## A target maximum zone-centre phonon frequency without LO shift among crystals of space group R-3m

This search runs through 15 crystals of space group R-3m, one calculation at a time, until one has a maximum zone-centre phonon frequency without LO shift of 619.76 cm⁻¹, within 30.00 cm⁻¹. All calculations use LDA in SIESTA.

Earlier calculations already provide the volume per atom of each candidate, as listed below.

```
candidate   volume per atom (Å³)
GeSb2Se4                   23.94
CoPdMo2Si2                 15.23
CdCN2                      12.67
InPbTe                     36.22
CaZrN2                     12.76
BaZrN2                     15.33
HfWC2                      10.89
CaHfN2                     12.43
Ga2TeS                     20.79
Al4NiRhMo2                 13.39
MgZnSe2                    19.11
TlBiSe2                    28.56
MgAl2Se4                   23.39
LiAgH2                      8.82
Bi2Te3                     33.18
```

Earlier results for crystals of space group R-3m show that those with a larger volume per atom mostly have a lower maximum zone-centre phonon frequency without LO shift. This trend guides the choice among the candidates.

1. First in line is Bi2Te3, with a result of 144.94 cm⁻¹.
2. The result is below the target. Turning to a crystal with a smaller volume per atom, we pick GeSb2Se4 (23.94 Å³) and get 198.79 cm⁻¹.
3. To bring the value up toward the target, we take BaZrN2, with a smaller volume per atom of 15.33 Å³. Its result is 577.15 cm⁻¹.
4. Joining the last two results with a straight line points to a volume per atom near 14.36 Å³. The closest remaining candidate is CoPdMo2Si2, at 15.23 Å³, which yields 325.91 cm⁻¹.
5. The rule of thumb does not hold for CoPdMo2Si2, whose result moved away from the target. Other things besides the volume per atom matter, so the search continues. Since the value falls short, the search moves to HfWC2, whose volume per atom of 10.89 Å³ is smaller. It gives 725.18 cm⁻¹.
6. A linear estimate from the two latest results suggests a volume per atom of roughly 12.04 Å³. Among those not yet tried, CaHfN2 is nearest, with 12.43 Å³. Its result is 639.08 cm⁻¹.

This is close enough to the target of 619.76 cm⁻¹, so this crystal is the one the search was looking for, found after six runs.